Setting the biaxial strain in the (001) plane to get the target band gap for Hg3Bi2S2Cl8 (C2/m)

The question was what biaxial strain in the (001) plane brings the band gap of Hg3Bi2S2Cl8 (C2/m) to 4.782 eV, give or take 0.005 eV. I searched for the answer with PBE0@PBE in GPAW. The crystal structures I started from were relaxed with r2SCAN+D3(BJ). Of all the settings, only -3, -2, -1 and 0 % are open to me for runs.

Starting at -3 %, I got a value of 4.852 eV. The value from my first run was too high, and that run had used the last setting available in that direction. That left one side only, so I tried -2 % and got 4.812 eV. From a linear estimate based on the last two results, the target should lie near -1.2 %. I ran the closest available setting, -1 %, and got 4.783 eV. Close enough to the target, so I stopped here.